### The strain normal to the plane of ScAl2GaO6 (R3) as a function of biaxial strain in the (11-20) plane

I now ask what biaxial strain in the (11-20) plane brings the strain normal to the plane of ScAl2GaO6 (R3) to 0.645 %, allowing a tolerance of 0.100 %. To find out, I carried out a series of PBE calculations in VASP 6.6.1. Calculations are available only at the following settings: -1.6, -0.8, +0.8 and +1.6 %.

The run at +0.8 %, with which I began, gives −0.604 %.

The search has so far produced a value that is too low. As a crystal that is stretched in a plane usually gets thinner across it, the setting to try next is −0.8 %. Its result is 0.611 %. This lies within the tolerance of the target, so I end the search here, after two runs.